## Setting the pressure for a target density in SrTiO3 (cubic perovskite)

For SrTiO3 (cubic perovskite), the goal is a density of 5.160 g/cm³, with a tolerance of 0.008 g/cm³. The setting to vary is the pressure, and each run is a PBEsol calculation in Quantum ESPRESSO. The available runs cover 0, 2, 4 and 6 GPa and nothing in between.

At 6 GPa, the first calculation yields 5.323 g/cm³.

It is known that pressure raises the density. With the current value too high, the search moves to 2 GPa and obtains 5.219 g/cm³.

A linear estimate based on the last two runs lands at about -0.3 GPa, so the next run uses 0 GPa, the nearest available setting. It gives 5.164 g/cm³.

This lies close enough to the target to end the search.